r2SCAN calculations in VASP 6.6.1 are used to find at which shear strain between [100] and [010] the band gap of Al4Ga2Sb3As3 (Cm) equals 0.734 eV, within 0.009 eV. All calculations start from structures relaxed with PBEsol. The accessible settings are limited to 0, +2.25, +4.5 and +6.75 %, and no intermediate values can be run.

At +6.75 %, the first run gives 0.588 eV. Because the opening run used the extreme setting and fell short of the target, the remaining options all lie on one side of it. Next in line is +2.25 %, with a result of 0.735 eV. Here the result falls within the tolerance, which concludes the search.